We want the density of SnSiO4 (C2) to be 3.225 g/cm³, within 0.008 g/cm³, and vary the biaxial strain in the (001) plane to get there. The calculations use MACE-MPA-0 in MACE. Only the following settings can be run: -3, -2, -1 and 0 %.

The first run, at −3 %, gives 3.277 g/cm³. Current value: too high. Because stretching a crystal usually lowers its density, the search moves toward −1 %. Result: 3.164 g/cm³. The linear estimate from the last two runs is about −2.1 %. The nearest setting that can be used is −2 %. It gives 3.221 g/cm³. Since this lies within the tolerance, the setting is accepted and the search ends.